Finding the biaxial strain in the (11-20) plane for a target mean nearest-neighbour distance in Si4GeSnC4 (P3m1)

Calculations with SevenNet-0 in SevenNet are used to find a suitable biaxial strain in the (11-20) plane for Si4GeSnC4 (P3m1). The target is a mean nearest-neighbour distance of 1.9791 Å. The tolerance is 0.0010 Å. Calculations are restricted to the settings -1.6, -0.8, 0, +0.8 and +1.6 %.

The search starts at 0 %. The result is 1.9675 Å. The value so far is too low. Since stretching a crystal usually moves its atoms apart, the next setting is taken from the side this points to. That setting is +1.6 %. It gives 1.9797 Å.

This value lies within the tolerance. The search is complete after two runs. The exact target of 1.9791 Å corresponds to about +1.521 %, interpolated from the runs.